# A step-by-step screen of crystals that contain niobium for a wanted mean nearest-neighbour distance

Here we search among 9 crystals that contain niobium for a crystal with a mean nearest-neighbour distance of 1.8333 Å, give or take 0.0200 Å. Each candidate is calculated separately with PET-OMat-S in UPET 0.3.1. The table below gives the mean atomic mass of each candidate, a value we already know before the search begins.

```
candidate         mean atomic mass (u)
TiNbCo4 (R3m)                       63
NbBC2 (P3m1)                        32
Nb4Cr2C3 (P-3m1)                    57
BaNbPt4 (F-43m)                    168
TiNbCu2 (Pmmm)                      67
TiNb3N4 (Pmm2)                      48
K2NbSbO6 (Pmm2)                     39
NbCrW2AsP (P4mm)                   103
TiNb6N7 (R-3m)                      50
```

For crystals that contain niobium, earlier results suggest that a higher mean atomic mass usually goes together with a larger mean nearest-neighbour distance. This gives us a useful hint about which candidate to try next. To get started, we calculate Nb4Cr2C3 and obtain 2.1130 Å. The result is too high. Following our rule, we turn to NbBC2, which has a lower mean atomic mass of 32 u, and obtain 1.8388 Å. With this result we have found the crystal we were after, and no further calculations are needed. In total, the search for 1.8333 Å took two runs.